**Screening crystals with the cubic perovskite structure for a chosen formation energy**

The target is a formation energy of -2.846 eV/atom, within 0.100 eV/atom. The candidates are 9 crystals with the cubic perovskite structure. Each run uses rSCAN in VASP on one candidate. The following table gives the volume per atom of each candidate. The values come from earlier calculations.

| candidate | volume per atom (Å³) |
|---|---|
| KBiO3 | 14.9 |
| KNbO3 | 13.0 |
| BaTiO3 | 12.8 |
| LaAlO3 | 10.8 |
| TlPbI3 | 49.1 |
| CsSnI3 | 48.9 |
| YAlO3 | 9.9 |
| CsSnBr3 | 39.8 |
| RbCdBr3 | 33.4 |

Among crystals with the cubic perovskite structure, a larger volume per atom mostly goes with a higher formation energy. The search uses this to pick candidates.

The first candidate is LaAlO3. Its formation energy comes out as -3.700 eV/atom. The value is below the target. The next candidate should have a larger volume per atom. KBiO3 has 14.9 Å³, and it gives -1.248 eV/atom. A straight line through the last two results puts the target at a volume per atom of about 12.2 Å³. Among the remaining candidates, BaTiO3 comes nearest, at 12.8 Å³. It gives -3.418 eV/atom. This is below the target. The next crystal is KNbO3, whose volume per atom of 13.0 Å³ is larger. It gives -2.694 eV/atom. This search found no crystal that meets the target of -2.846 eV/atom. After four runs, the expected volume per atom lies between 12.8 Å³ and 13.0 Å³. None of the candidates not yet tried has a value there. The closest result came from KNbO3, at -2.694 eV/atom.